Question for this entry: at which share of Ga replaced by Tl does the maximum zone-centre vibration frequency of Ga5In3C6 (Pm) come to 608.4 cm⁻¹ (within 3.0 cm⁻¹)? I answer it with PET-MAD-S 1.6 runs in UPET. Runs are possible at 20, 60, 80 and 100 % and at no other setting.

At 100 % the result is 601.2 cm⁻¹.

My starting point was already at the end of the range, and the result there was too low. That leaves only one direction to go, so the next run was 80 %, which gave 608.2 cm⁻¹. Close enough to 608.4 cm⁻¹. Search done.